**Finding the pressure at which Y2InN3 (P-3m1) has a desired maximum zone-centre phonon frequency without LO shift**

This study addressed the pressure required for a maximum zone-centre phonon frequency without LO shift of 596.7 cm⁻¹ in Y2InN3 (P-3m1), within 3.0 cm⁻¹. The maximum zone-centre phonon frequency without LO shift was calculated with PBE+D3(BJ)-ATM using the unnamed code. Only the settings 0, 5, 10 and 15 GPa were available for the calculations.

A first calculation was performed at 0 GPa and yielded 560.3 cm⁻¹. With the first result too low at an end of the available range, all remaining candidates lay on a single side. 10 GPa was tried next and gave 595.7 cm⁻¹. The result was accordingly accepted as matching the target of 596.7 cm⁻¹, and the search was stopped.